This search covers 11 crystals of space group P-43m. It looks for a transverse speed of sound of 8.0 km/s, within 0.1 km/s. Each run is an r2SCAN calculation in VASP for a single candidate. The table lists the known mean atomic mass of each candidate.

```
candidate,mean atomic mass (u)
Si3Bi4,131.45
In4SbAs3,100.73
Al4SbAs3,56.81
Si3Ge5,55.93
SiGe7,67.06
Ga4SbAs3,78.18
B4P3N,18.77
Si5Sn3,62.07
SiGe3C4,36.75
Si7Ge,33.65
Si4Ge3Sn,56.12
```

Earlier results for crystals of space group P-43m show a trend. Those with a higher mean atomic mass mostly have a lower transverse speed of sound. This guides the choice of candidates.

First, SiGe3C4 is tried. Its transverse speed of sound is 5.7 km/s. The last result is too low. A crystal with a lower mean atomic mass is next. This is B4P3N, with a mean atomic mass of 18.77 u. It gives 8.0 km/s. Its value meets the target of 8.0 km/s within the tolerance. The search stops with this crystal.